Among 11 tellurium-doped crystals that contain phosphorus, we look for a substitution energy of 1.5 eV, allowing 0.1 eV. Candidates are calculated one after another with r2SCAN in the unnamed plane-wave code.

The table below lists the distance to the site's neighbours for every candidate, taken from earlier calculations.

```json
[
  {"candidate": "CdP2", "crystal structure": "Pna2_1", "defect": "Te-doped, cell of 24 atoms", "mean distance to neighbours (Å)": 2.603},
  {"candidate": "Mg2Si2AsP3", "crystal structure": "C2", "defect": "Te-doped, cell of 32 atoms", "mean distance to neighbours (Å)": 2.722},
  {"candidate": "Al4SbAs2P", "crystal structure": "P-42m", "defect": "Te-doped, cell of 32 atoms", "mean distance to neighbours (Å)": 2.726},
  {"candidate": "Ga2PN", "crystal structure": "P3m1", "defect": "Te-doped, cell of 36 atoms", "mean distance to neighbours (Å)": 2.543},
  {"candidate": "MgGeP2", "crystal structure": "I-42d", "defect": "Te-doped, cell of 32 atoms", "mean distance to neighbours (Å)": 2.732},
  {"candidate": "In3AgP2Se2", "crystal structure": "P-4m2", "defect": "Te-doped, cell of 32 atoms", "mean distance to neighbours (Å)": 2.877},
  {"candidate": "Al4SbAsP2", "crystal structure": "R3m", "defect": "Te-doped, cell of 32 atoms", "mean distance to neighbours (Å)": 2.682},
  {"candidate": "Zn2Si2As3P", "crystal structure": "C2", "defect": "Te-doped, cell of 32 atoms", "mean distance to neighbours (Å)": 2.626},
  {"candidate": "TiZn3AgP4", "crystal structure": "P-43m", "defect": "Te-doped, cell of 36 atoms", "mean distance to neighbours (Å)": 2.778},
  {"candidate": "RuP3", "crystal structure": "P-1", "defect": "Te-doped, cell of 48 atoms", "mean distance to neighbours (Å)": 2.460},
  {"candidate": "In3Sb2P", "crystal structure": "P3m1", "defect": "Te-doped, cell of 24 atoms", "mean distance to neighbours (Å)": 2.926}
]
```

In earlier results for tellurium-doped crystals that contain phosphorus, candidates with a larger distance to the site's neighbours were mostly those with a lower substitution energy. This informs which one we try next.

The first result, for Te-doped RuP3, is 3.1 eV.

The value is above the target. The next candidate should have a larger distance to the site's neighbours. Te-doped Al4SbAsP2 has 2.682 Å, and it gives 0.3 eV.

The last two results point, on a straight line, to a distance to the site's neighbours of about 2.587 Å. The nearest remaining crystal is Te-doped CdP2, with 2.603 Å, giving 1.5 eV.

The search ends here, since this crystal is the one that matches 1.5 eV.